## Search for a given density among crystals of space group I4mm

Calculations with MACE-MPA-0 in MACE 0.3.16, done one candidate at a time, are used to find which of 11 crystals of space group I4mm has a density of 6.2 g/cm³ within 0.2 g/cm³. For every candidate the mean atomic mass is already available:

| candidate | mean atomic mass (u) |
|---|---|
| YZnPt | 116.5 |
| Ca4BiSbO | 72.4 |
| Ti2GePbO6 | 47.2 |
| ZrHfCrN3 | 60.6 |
| BaSr3Sb2O | 94.2 |
| SrCaVO4 | 34.7 |
| Zr3HfSi4S4 | 57.7 |
| CoPdPt2Si2Ge2 | 94.6 |
| ZrTiGe2O6 | 38.0 |
| SrScGaO4 | 38.0 |
| YSc3In3N7 | 47.6 |

For crystals of space group I4mm, earlier results show that the density is mostly higher where the mean atomic mass is higher. This rule guides which candidate comes next.

A first calculation, for SrScGaO4, yields 5.0 g/cm³. The value is below the target. A candidate with a higher mean atomic mass, YSc3In3N7 at 47.6 u, gives 6.2 g/cm³. This is the crystal the search was looking for, found after two runs.